We determine the biaxial strain in the (001) plane at which InAu2PdSn4 (P2/m) attains a mean nearest-neighbour distance of 2.7743 Å to within 0.0010 Å, using r2SCAN in VASP. No setting other than -0.75, 0, +0.75 and +1.5 % can be sampled.

At -0.75 %, the initial calculation yields 2.7505 Å.
The value obtained so far is too low. It is known that stretching a crystal usually moves its atoms apart, so the search moves to 0 % and obtains 2.7585 Å.
Drawing a straight line through the last two results points to about +1.48 %. The run at +1.5 %, closest to this, gives 2.7745 Å.
The result is close enough to the target of 2.7743 Å, so no further runs are needed.